### On the biaxial strain in the (001) plane required for a chosen band gap in Ga2O3 (C2/m)

This search looks for the biaxial strain in the (001) plane at which the band gap of Ga2O3 (C2/m) equals 3.49 eV, with a tolerance of 0.03 eV. The calculations are done with HSE06@PBE in GPAW 26.7.0. The structures used here are those obtained by relaxation with PBE. Only the settings 0, +1, +2 and +3 % can be computed.

A first calculation at 0 % yields 3.66 eV.

A value too high at the extreme setting leaves settings on one side only. Of these, +1 % comes next. Its result is 3.50 eV.

This is within the tolerance, and the search ends.